At what strain along [110] under uniaxial stress is the uniaxial stress of SiC (zinc blende) equal to −7.710 GPa, within 1.000 GPa? We settle this with PBE calculations in CP2K. Calculations can be done at -3, -1.5, +1.5 and +3 % and at no other settings.

We start at +1.5 % and get 6.580 GPa.

The current value is too high. From physics, more stretching needs more tensile stress, so the search moves on to −1.5 %. The result is −7.145 GPa. That is within the tolerance, so the search ends here after two runs.